**Picking a crystal by its effective hole mass from crystals that contain antimony**

Here the search runs over crystals, not settings: 16 crystals that contain antimony, each calculated in turn with PBE in CP2K 2026.2, until one has an effective hole mass of 0.587 mₑ within 0.020 mₑ. The structures used here come from an earlier relaxation with PBEsol, a different method.

From earlier calculations we already know the band gap for each candidate:

```
candidate       structure  band gap (eV)
Al6Sb3As2P           P3m1            0.5
Al5SbAsP3              Pm            0.7
Al5Sb4As              R3m            0.4
Li5SbO              F-43m            0.8
Al2SbAs              P3m1            0.3
Y3SbO6                 R3            3.1
AlIn2SbP2            Imm2            0.3
Al5Ga2InSb2As6         Pm            0.6
RuSbS              P2_1/c            1.0
Al3GaSbAs3           Ima2            0.5
NbGe2SbO6            Amm2            1.7
Al6GaSb7            I-4m2            1.0
Al2InSb3               Cm            0.7
Cs3Sb               Fm-3m            1.0
Al8SbAs3P4            R3m            0.9
AlGaSbP                Pm            0.4
```

Among crystals that contain antimony, a larger band gap mostly goes with a larger effective hole mass, according to earlier results. This helps us choose.

Starting with Al6Sb3As2P, we get an effective hole mass of 0.263 mₑ.

That is too low, so the next crystal should have a larger band gap: RuSbS, with 1.0 eV. It gives 0.598 mₑ.

This is the crystal we were looking for.